Target ionisation energy: 7.0 eV, within 0.1 eV. Candidates: 13 films that contain lanthanum. Calculated one by one, PBEsol, the unnamed code. Mean nearest-neighbour distance of the candidates, from earlier calculations:

\begin{tabular}{lrrr}
\hline
candidate & crystal structure & film & mean nearest-neighbour distance (Å) \\
\hline
LaAs2(001) & P2\_1/c & 20.3 Å & 2.662 \\
LaRhO3(001) & Pnma & 5.4 Å & 2.063 \\
La2ScInO6(010) & P2\_1/c & 5.9 Å & 2.098 \\
LaAlO3(11-20) & R-3c & 8.0 Å & 1.959 \\
LaScO3(100) & Pnma & 11.5 Å & 2.111 \\
LaTaO4(010) & P2/c & 17.0 Å & 1.987 \\
KLaTiO4(100) & P4/nmm & 5.7 Å & 2.083 \\
LaTaSi2O8(100) & I-4m2 & 10.3 Å & 1.730 \\
LaNbO4(101) & I4\_1/a & 9.7 Å & 1.945 \\
LaBiO4(001) & C2/c & 10.3 Å & 2.135 \\
LaLuY2O6(11-20) & P3m1 & 5.5 Å & 2.167 \\
LaOF(0001) & R-3m & 13.4 Å & 2.434 \\
LaCoSi(100) & P4/nmm & 4.0 Å & 2.274 \\
\hline
\end{tabular}

For films that contain lanthanum, a larger mean nearest-neighbour distance mostly goes with a lower ionisation energy. That is from earlier results. We use it to pick the next candidate.

Began with LaScO3(100), which gives 5.6 eV. Under target, so smaller mean nearest-neighbour distance next. Candidate LaNbO4(101), mean nearest-neighbour distance 1.945 Å. Result: 5.3 eV. LaNbO4(101) moved away from the target, against the rule of thumb. So mean nearest-neighbour distance is not all that counts. Search continues. Under target, so smaller mean nearest-neighbour distance next. Candidate LaTaSi2O8(100), mean nearest-neighbour distance 1.730 Å. Result: 7.0 eV. This is the crystal we were looking for. The search ends.